To find out at which biaxial strain in the (100) plane the density of Bi2SeO2 (I4/mmm) equals 9.20 g/cm³ to within 0.02 g/cm³, a series of r2SCAN calculations was run in the unnamed code. Only the settings 0, +1, +2 and +3 % were available for the runs.

I started with a run at +3 %, which gives 9.08 g/cm³. It is known that stretching a crystal usually lowers its density. As the current value was too low, this pointed towards +1 %, and that run returned 9.32 g/cm³. From a linear estimate based on the last two runs, the target should be reached at about +2.0 %. Running at the nearest available setting, +2 %, gives 9.20 g/cm³. As this falls within the allowed deviation from 9.20 g/cm³, the search stopped here, having taken three runs in total.

To give a complete picture, the runs are set out below in the same order in which they were made.

```
strain (%)  density (g/cm³)
3                      9.08
1                      9.32
2                      9.20
```